Picking, from crystals that contain germanium, a crystal with a chosen Young's modulus

The task is to find, among 15 crystals that contain germanium, a crystal whose Young's modulus is 68.90 GPa within 5.00 GPa. Each candidate is computed in turn with SevenNet-l3i5 in SevenNet. For each candidate, the volume per atom from earlier calculations is listed here.

```
candidate	volume per atom (Å³)
Co2Ni2SiGe3 (Pm)	13.036
Mg4Zr2SiGeN8 (P1)	13.138
HfSi5Ge6 (C2)	22.735
LuYGe2O7 (C2)	14.100
MoSiGe (F222)	14.646
Ca9Ge2SnO3 (P-3m1)	21.804
CuGeP2 (I-42d)	19.151
CoPdSi2Ge2 (R-3m)	15.406
HfTiSi3Ge (C2)	15.563
ZrGeSn2O8 (Pm)	12.074
Pd6SiGe2 (P-62c)	15.214
PdIrGe (P-62m)	15.433
PdPtGe2 (Pmc2_1)	16.826
ZrV3Si2Ge2 (Pm)	15.101
Sr4Al3GaGe4 (P-6m2)	25.729
```

Here we rely on earlier results for crystals that contain germanium, in which a larger volume per atom mostly goes together with a lower Young's modulus.

For LuYGe2O7, the first candidate, the result is 125.07 GPa. To bring the value down, CuGeP2 is calculated (volume per atom 19.151 Å³, larger): 68.37 GPa. With this crystal the search ends after two runs.